To find which of 11 crystals that contain cadmium had a band gap of 3.94 eV (tolerance 0.10 eV), I calculated the band gap candidate by candidate using VASP 6.6.1 with r2SCAN. The structures were not relaxed in these runs, as that had already been done with PBEsol.

Here is the mean atomic mass for each candidate, which was known beforehand.

```
candidate   structure  mean atomic mass (u)
InCd3            Immm                   113
ZnCd2Pt        P4/mmm                   121
ZrHfCd2O6          R3                    59
LiCdAg2       Heusler                    84
Cd2Pb3SeS4        R3m                   105
Cd6PtRuC2      P4/mmm                    99
ZnAl4CdO8       F-43m                    30
Zn4CdS5           R3m                    53
Zn2CdHgTe4         Cm                   119
CdSiTeC          P3m1                    70
Mg2CdO3          Immm                    35
```

Among crystals that contain cadmium, earlier results showed mean atomic mass and band gap mostly moving in opposite directions: a higher mean atomic mass usually meant a smaller band gap. This guided the choice. First I calculated Mg2CdO3. Its band gap was 2.39 eV. The result fell short, so the next pick was ZnAl4CdO8, which has a lower mean atomic mass (30 u). That gave 3.90 eV. The result was within the tolerance, so the search among the crystals ended here after two runs.